For Ti2SnC (P6_3/mmc), which strain along [0001] under uniaxial stress brings the transverse strain to -0.367 %, within 0.040 %? We calculate it with r2SCAN, using the unnamed plane-wave code. Any run has to use one of -2, -1, +1 and +2 %. Settings in between are not available.

At -1 % the result is 0.208 %. So far the result is too high. The physics helps here: a crystal that is stretched in one direction usually shrinks across it. Following that, we run +1 % and obtain -0.197 %. Drawing a line through the last two points puts the target near +1.8 %. We take +2 %, the closest option, and get -0.387 %. That is inside the tolerance. No further runs are needed.